### Screening crystals of three elements for a target band gap

Which of these 10 crystals of three elements has a band gap of 5.232 eV, within 0.200 eV? I calculated the band gap one candidate at a time with HSE06@PBE in GPAW 26.7.0. Structures: relaxed earlier with r2SCAN+D3(BJ), then used as they were. Each candidate's mean atomic mass is already available. The list:

| candidate | mean atomic mass (u) |
|---|---|
| H2SeO3 (P1) | 21.50 |
| Mo4Se7S (R3m) | 80.72 |
| ZrSn3S8 (P2/m) | 58.65 |
| Sn3Se4S2 (R3) | 81.79 |
| AsPTe3 (C2/m) | 97.74 |
| W2Se3S (Pmc2_1) | 106.11 |
| CdSnO2 (P4mm) | 65.78 |
| AlB5N6 (P-62m) | 13.76 |
| AlHO2 (Cmc2_1) | 15.00 |
| W4Se7S (R3m) | 110.02 |

Guide for the choice: in earlier results for crystals of three elements, those with a higher mean atomic mass mostly have a smaller band gap.

The first run is for CdSnO2: 1.009 eV. That's too low, so next is a crystal with a lower mean atomic mass: AlB5N6, at 13.76 u. It gives 5.239 eV. This crystal fits the target of 5.232 eV. The search ends here.